The aim was to find which of 13 single layers that contain chlorine had a density of states near the Fermi level of 1.6 states/eV per atom, within 0.1 states/eV per atom. The density of states near the Fermi level was calculated for one candidate at a time with PBE+D3(BJ) in VASP. Earlier calculations had already given the mean nearest-neighbour distance of every candidate. These values are listed below.

```
candidate  mean nearest-neighbour distance (Å)
TiClO                                   2.1333
RuCl2O                                  2.1140
TiCl3                                   2.4145
YCl                                     2.7661
Ca2FeClO3                               2.1806
TaAsCl                                  2.5943
VClO                                    2.0834
ZrTiP2Cl2                               2.4992
Nb3Cl8                                  2.4758
YInCl2                                  2.7488
YZrCl2                                  2.6924
VBrClO                                  2.1346
AuBiAsCl                                2.7478
```

Earlier results for single layers that contain chlorine showed that those with a larger mean nearest-neighbour distance mostly had a higher density of states near the Fermi level. This guided the choice of candidates.

The first candidate was VClO, with a density of states near the Fermi level of 0.8 states/eV per atom.

Too low, so the search moved to a larger mean nearest-neighbour distance, choosing YZrCl2 at 2.6924 Å. It gave 0.9 states/eV per atom.

Being too low, the result pointed to a larger mean nearest-neighbour distance. YCl (2.7661 Å) was calculated next and gave 1.6 states/eV per atom.

That result was within the tolerance, and the search among the crystals ended with this one.